# Selecting among crystals that contain indium by formation energy

The search covers 13 crystals that contain indium for a formation energy of −1.791 eV/atom ± 0.060 eV/atom. Each candidate is calculated separately with PBE in the unnamed code. The table lists the volume per atom of every candidate, taken from earlier calculations.

| candidate | structure | volume per atom (Å³) |
|---|---|---|
| InBSb2 | P-4m2 | 26.467 |
| Ga3InAs4 | P3m1 | 25.191 |
| Al5In4Ni6 | R3 | 15.834 |
| Y2ScInN4 | I-4m2 | 13.589 |
| Sr4In2PN | Amm2 | 30.511 |
| Sc2Al2InN5 | Cm | 10.722 |
| Y2InPb5 | I4/mmm | 28.694 |
| TaInPb2O6 | P4/mmm | 14.227 |
| Al2In2AsP3 | Pmm2 | 24.116 |
| LaInBi | I4_1md | 33.325 |
| YAl3In2N6 | P3m1 | 11.009 |
| AlInCdO4 | R3m | 12.656 |
| BaSrIn2O5 | Cc | 16.788 |

The choice is guided by earlier results for crystals that contain indium: where the volume per atom is larger, the formation energy is mostly higher as well.

The first candidate is Y2InPb5, with a formation energy of −0.319 eV/atom. The value is too high. AlInCdO4, whose volume per atom is smaller at 12.656 Å³, gives −1.849 eV/atom. With this result inside the tolerance, this crystal is the answer. The search ends.